Which strain along [100] under uniaxial stress gives KNbO3 (P4mm) an electronic permittivity of 5.909 within 0.010? Calculations with PBEsol in the unnamed plane-wave code answer this. Runs are restricted to 0, +0.8, +1.6 and +2.4 %, with no intermediate settings possible.

At 0 %, the first calculation yields 5.751. Too low a value from the first run, made at the outermost setting, leaves one side to search. Running +0.8 % next yields 5.815. A linear estimate from the last two points gives about +1.97 %. The closest setting available, +1.6 %, gives 5.878. The last step helped but fell short. The run at +2.4 %, further along, gives 5.932. No setting meets the target. Adjacent settings +1.6 % and +2.4 % give results on either side of 5.909, neither within the tolerance. With 5.932, +2.4 % is the closer of the two. A linear estimate between them places the target at about +2.06 %.